### Screening of crystals of space group P3m1 for a target maximum zone-centre phonon frequency without LO shift

A maximum zone-centre phonon frequency without LO shift of 312.15 cm⁻¹, within 9.00 cm⁻¹, is sought among 13 crystals of space group P3m1. For this purpose, the candidates are calculated individually with SevenNet at the SevenNet-l3i5+D3(BJ) level. For all candidates, the mean atomic mass is available beforehand. The values are listed below.

```
candidate    mean atomic mass (u)
Al4BiAs3                    67.71
Zn2PBr                      60.41
ZnPb2I6                    137.91
Zn3In2Te6                  108.31
CuAgCl2                     60.58
CdPb2I6                    143.13
Zn2PCl                      49.30
TiSnSe3S                    72.59
HgPb2I6                    152.93
NaInBr4                     76.24
Zr2SeS3                     59.60
MgZnSe2                     61.91
GaIn3Te2Se2                103.42
```

For crystals of space group P3m1, a higher mean atomic mass has been found in earlier results to go mostly with a lower maximum zone-centre phonon frequency without LO shift, and the selection was guided accordingly. The calculation for GaIn3Te2Se2, chosen as the first candidate, gives 239.72 cm⁻¹. As the value falls short of the target, a candidate with a lower mean atomic mass is chosen, namely TiSnSe3S (72.59 u), which yields 310.34 cm⁻¹. This is within the tolerance of the target, 312.15 cm⁻¹, and this crystal is therefore identified as the one sought. The search ended after two runs.